Problem: among 13 crystals that contain aluminium, find one with an elastic constant C11 within 10 GPa of 417 GPa. Method: PBE, in VASP, calculating one candidate after another.

The table below lists the volume per atom for each candidate, taken from earlier calculations.

| candidate | structure | volume per atom (Å³) |
|---|---|---|
| Sc3AlN | Pm-3m | 17.3 |
| AlGaSbP | R3m | 25.5 |
| Ga3AlN4 | P3m1 | 11.5 |
| ScAlGaN3 | I4mm | 10.1 |
| Al2TlP3 | I-4m2 | 23.0 |
| AlGaAg2Te4 | I-4 | 31.5 |
| Al2CoRu | Heusler | 12.6 |
| ScAlO3 | cubic perovskite | 9.7 |
| AlCuNCl | P3m1 | 14.2 |
| ScAlGa2N4 | P-42m | 12.2 |
| YAlN2 | R3m | 14.4 |
| TiAlN2 | P-4m2 | 11.5 |
| Al3GaO6 | R3 | 9.1 |

Among crystals that contain aluminium, a larger volume per atom mostly goes with a lower elastic constant C11, according to earlier results. This helps us choose the next candidate.

1. Our first choice is ScAlGa2N4, which gives 227 GPa.
2. We are below the target, so we move to Al3GaO6, with a smaller volume per atom of 9.1 Å³. Its result is 423 GPa.

This is the crystal we were looking for, so the search ends after two runs.